## Tuning the mean nearest-neighbour distance of La2InNi2 (P4/mbm) by biaxial strain in the (100) plane

This section determines the biaxial strain in the (100) plane for which La2InNi2 (P4/mbm) has a mean nearest-neighbour distance of 2.7922 Å, with a tolerance of 0.0020 Å. The calculations were done with MACE 0.3.16 at the MACE-MPA-0 level. Settings other than 0, +1.2, +2.4 and +3.6 % cannot be run.

The first run, at 0 %, gives 2.8197 Å. Because the first run was made at an end setting and gave a value above the target, the search can continue on one side only. The next run uses +1.2 % and gives 2.7934 Å. The result is within the tolerance, so no further runs are needed. Total: two runs.